## Finding a wanted lattice parameter b among crystals of space group Pna2_1

The question is which of 8 crystals of space group Pna2_1 has a lattice parameter b of 6.548 Å, within 0.080 Å. I calculated the lattice parameter b for one candidate at a time, with vdW-DF-cx in SIESTA. Below is the mean atomic mass of each candidate, known before the search.

| candidate | mean atomic mass (u) |
|---|---|
| ZnSiN2 | 30.37 |
| MgGeN2 | 31.24 |
| MgGeAs2 | 61.69 |
| MgSiAs2 | 50.56 |
| MgSiP2 | 28.58 |
| MgGeP2 | 39.72 |
| ZnGeN2 | 41.51 |
| MgSiN2 | 20.10 |

I went by a trend seen in earlier results for crystals of space group Pna2_1. Those with a higher mean atomic mass mostly have a larger lattice parameter b.

I started with MgSiAs2, which gives 8.399 Å.

The result is above the target. I moved to a crystal with a lower mean atomic mass, MgSiP2 with 28.58 u. It comes out at 8.118 Å.

Too high, so I picked MgSiN2, whose mean atomic mass is lower at 20.10 u. Its result is 6.547 Å.

That matches the target of 6.548 Å. The search ends with this crystal, after three runs.